The density of V3Pt (Pm-3n) as a function of biaxial strain in the (110) plane

The aim was to find the biaxial strain in the (110) plane at which the density of V3Pt (Pm-3n) came to 10.54 g/cm³, within 0.03 g/cm³. The runs used PBE in VASP. Only a fixed set of settings was available for the simulations: -1.5, 0, +1.5 and +3 %.

The first run, at 0 %, gave 10.38 g/cm³.

The value so far was too low. Since stretching a crystal usually lowers its density, the next run used -1.5 %, which gave 10.55 g/cm³. This matched 10.54 g/cm³ closely enough, and the search was complete.